Target: Young's modulus = 377 GPa ± 10 GPa. Candidates: 14 crystals that contain vanadium. Method: SevenNet-l3i5 in SevenNet 0.13.0, one candidate per run.

Values of formation energy for the candidates, from earlier calculations:

| candidate | structure | formation energy (eV/atom) |
|---|---|---|
| V6NiSi | Pm-3 | -0.3167 |
| V2MnFe | P4/mmm | -0.2784 |
| ScVCu2 | P4/mmm | -0.0047 |
| TiTaVC3 | Imm2 | -0.6704 |
| VW4N5 | I4/m | -0.2135 |
| TiVMnFe | P4mm | -0.3612 |
| HfTi4V2N7 | R3m | -1.5511 |
| TiV3Co3PdSi4 | Pm | -0.6441 |
| V4Fe4BiAs3 | P-43m | -0.2069 |
| Ti2TaVC4 | C2/m | -0.7464 |
| VFe3N | Pm-3m | -0.1833 |
| VCo3Si4 | R3 | -0.5359 |
| V2SnC | P6_3/mmc | -0.3769 |
| TiVCN | P4/mmm | -1.0315 |

In earlier results for crystals that contain vanadium, the Young's modulus mostly falls as the formation energy rises: a higher formation energy goes with a lower Young's modulus. The candidates are chosen accordingly.

1. The first candidate is V6NiSi, with a Young's modulus of 152 GPa.
2. The result falls short of the target. The next candidate has a lower formation energy: TiVCN (-1.0315 eV/atom), giving 384 GPa.

This crystal is the one sought, and the search ends after two runs.